## Searching among films that contain silicon for a chosen ionisation energy

Suppose we need a crystal with an ionisation energy of 5.31 eV, within 0.10 eV, and we have 13 films that contain silicon to choose from. The ionisation energy is calculated with HSE06 in VASP 6.6.1, one candidate at a time. Before these calculations, the crystal structures had already been relaxed with a different method, PBE.

We can draw on earlier calculations here, since they give the band gap of every candidate. The table that follows summarizes them.

```
candidate,crystal structure,film,band gap (eV)
TiSiO4(100),Cmmm,12.6 Å,2.87
SiGeSn(010),Cm,"8.4 Å, H-capped",1.77
Si2N2O(010),Cmc2_1,11.1 Å,4.47
SiGeN2O(010),Cm,6.0 Å,3.18
SrCaAl4Si4(11-20),–,"8 Å, Sr at the surface",0.77
Si3Ge(010),P2_1/m,"3.9 Å, H-capped",3.64
SiGe3(11-20),P3m1,"6.0 Å, H-capped",2.62
MgSiO3(11-20),R3c,9.8 Å,5.05
ZrSiN2O(010),Cc,11.5 Å,3.77
SiGe2(100),Pmn2_1,"6.0 Å, H-capped",2.26
MgSiP2(010),Pna2_1,8.1 Å,2.32
Si3Sn(11-20),P3m1,"6.1 Å, H-capped",2.68
Si2Sn(11-20),P-3m1,"6.2 Å, H-capped",2.12
```

Earlier work on films that contain silicon shows a trend that helps here, since a larger band gap tends to come with a higher ionisation energy. Following this trend, we can pick the next candidate more sensibly.

For Si2N2O(010), the first candidate, the result is 7.53 eV. The result is too high. Following our rule, we turn to SiGe3(11-20), which has a smaller band gap of 2.62 eV, and obtain 5.47 eV. Estimate by straight line: band gap ≈ 2.48 eV. Next MgSiP2(010) (2.32 eV): 6.10 eV. The rule of thumb did not work for MgSiP2(010), whose result lies further from the target. The band gap is evidently not the whole story, and we keep searching. To bring the value down toward the target, we pick a crystal with a smaller band gap, namely SiGeSn(010) with 1.77 eV. It yields 5.02 eV. From a linear estimate based on the last two results, the target lies at a band gap of about 1.92 eV. Among those left, Si2Sn(11-20) is nearest (2.12 eV) and gives 5.27 eV. That is close enough to 5.31 eV, which makes this crystal the one we wanted. We needed five runs to find it.